At which strain along [11-20] under uniaxial stress does the volume per atom of AlN (wurtzite) reach 10.284 Å³, within 0.010 Å³? Calculations with PET-MAD-S 1.6 in UPET answer this. Each run must use one of the following settings: -2.4, -1.6, -0.8 and 0 %.

Starting at -2.4 %, the result is 10.262 Å³.

The value is too low, and stretching a crystal usually gives it more volume. The next setting is therefore -0.8 %, with a result of 10.358 Å³.

With the target between the results at -2.4 % and -0.8 %, the run at -1.6 % gives 10.311 Å³.

The results for -2.4 % and -1.6 % bracket 10.284 Å³, and no setting lies between them. Both miss the tolerance. -2.4 % is the closer, at 10.262 Å³. A straight line through the two results crosses the target at about -2.04 %.